For BP (zinc blende), the strain along [111] under uniaxial stress is sought at which the uniaxial stress equals −2.0 GPa, with a tolerance of 0.4 GPa. The values are obtained from calculations with GFN1-xTB in tblite 0.8.0. Only the settings -1, -0.5, +0.5 and +1 % are accessible to calculation.

An initial calculation at +0.5 % yields 1.8 GPa. It is known that more stretching needs more tensile stress. As the value at this stage is too high, the search proceeds to −1 %, which gives −3.7 GPa. A straight line through the last two runs reaches the target at about −0.54 %. The nearest available setting is −0.5 %, which gives −1.8 GPa. This value lies within the tolerance, and the search concludes.